Which of the crystals that contain ruthenium reaches the wanted formation energy

Which of 15 crystals that contain ruthenium reaches a formation energy of −1.656 eV/atom, within 0.050 eV/atom? To answer this, the formation energy is computed with PW91 in SIESTA for one candidate at a time.

The table below lists the mean nearest-neighbour distance of each candidate, as known from earlier calculations.

| candidate | mean nearest-neighbour distance (Å) |
|---|---|
| Ni2Ru2Si3Ge (Pm) | 2.39 |
| Al2CoRu (I4/mmm) | 2.54 |
| TiRuWC (P6_3mc) | 2.27 |
| TaRu (R-3m) | 2.74 |
| IrRuW2O8 (Cmm2) | 1.96 |
| Al3Cu2Ru5 (P2/m) | 2.57 |
| HfRuN (P3m1) | 2.17 |
| NbRu6Mo (P4/mmm) | 2.72 |
| Sr2TiRuS6 (I4/m) | 2.53 |
| Al2NiRu (P4/mmm) | 2.56 |
| ZrRuN2 (R-3m) | 2.21 |
| ZrRuN2 (P-6m2) | 2.24 |
| NiRu3Si3Ge (Pm) | 2.41 |
| IrRu (R-3m) | 2.71 |
| TiRu (R-3m) | 2.63 |

Earlier results for crystals that contain ruthenium indicate that a larger mean nearest-neighbour distance mostly goes with a higher formation energy, and the workflow uses this to choose among the candidates.

The first candidate is TaRu, whose formation energy comes out as −0.021 eV/atom.

Since the result lies above the target, a crystal with a smaller mean nearest-neighbour distance is taken next: IrRuW2O8, at 1.96 Å, which gives −1.655 eV/atom.

The result matches the target of −1.656 eV/atom within the tolerance, so the search stops with this crystal.